For TiPt (CsCl type), the mean nearest-neighbour distance depends on pressure. The aim is a value of 2.7062 Å, within 0.0020 Å. The calculations are done with PBEsol in Quantum ESPRESSO 7.5. The settings at which a calculation may be performed are restricted to 0, 3, 6 and 9 GPa.

At 0 GPa, the first run yields 2.7184 Å. So far the result was too high. It is known that pressure usually brings the atoms closer together. That pointed to 3 GPa as the next setting. The run gave 2.7055 Å. This result is within the tolerance. In total the search used two runs.